For 13 crystals that contain tantalum I look for a formation energy of -0.2673 eV/atom, allowing 0.0300 eV/atom. The formation energy is calculated in UPET 0.3.1 with PET-OMAD-S, one candidate after another.

For each candidate, the table gives its volume per atom from earlier calculations.

| candidate | volume per atom (Å³) |
|---|---|
| TaNbAs2 (Pm) | 19.6 |
| TaCd2N3 (C2/m) | 12.3 |
| TaGe2 (I4/mmm) | 15.9 |
| TaV2MoC4 (C2/m) | 9.7 |
| TaNbW2 (C2/c) | 16.5 |
| HfTaC (R3m) | 14.8 |
| Ta2Nb3As5 (R-3m) | 17.9 |
| Zr2TaB6 (R-3m) | 9.7 |
| TaV2RuCN3 (P3m1) | 9.4 |
| ZrTa3Si2Ge2 (Fmmm) | 16.5 |
| Ti7TaSiC3 (Cm) | 14.4 |
| TaNbC2 (Ama2) | 11.3 |
| TiTa2W (C2/c) | 16.7 |

Earlier results for crystals that contain tantalum show that those with a larger volume per atom mostly have a higher formation energy, and I use this to guide the choice. Beginning with TaNbAs2, I get -0.0079 eV/atom. Since the result lies above the target, I choose a candidate with a smaller volume per atom. It is TaNbW2 (16.5 Å³), and the result is -0.0340 eV/atom. The value exceeds the target. Next comes Ti7TaSiC3, with a smaller volume per atom of 14.4 Å³, and it gives -0.4608 eV/atom. The linear estimate through the last two points is a volume per atom of 15.4 Å³. The nearest candidate still open is TaGe2, with 15.9 Å³. The result is -0.2422 eV/atom. This crystal meets the target of -0.2673 eV/atom, so the search ends here.